## Biaxial strain in the (11-20) plane needed for a chosen minimum direct gap in ZnO (wurtzite)

The question is which biaxial strain in the (11-20) plane gives ZnO (wurtzite) a minimum direct gap of 0.649 eV, within 0.009 eV. It was answered by calculations with PBE+D3(BJ) in GPAW. Be aware that the structures were not relaxed with the same method. The relaxation was done earlier with PBE. Bear in mind that we can only look at -3, -1.5, 0, +1.5 and +3 %, since those are the settings for which runs can be done here.

The first run, at 0 %, gives 0.726 eV.

The result lies above the target. To learn which way to move, a second run was made at -3 %, and it gives 0.731 eV.

The last step went the wrong way, so the next run is at +1.5 %, on the other side. It gives 0.645 eV.

That is close enough to the target of 0.649 eV, and the search ends.

By interpolation between the runs, the value would equal 0.649 eV at roughly +1.43 %.

For reference, here are the runs from this entry in the order in which they were done.

```
strain (%)  minimum direct gap (eV)
0                             0.726
-3                            0.731
1.5                           0.645
```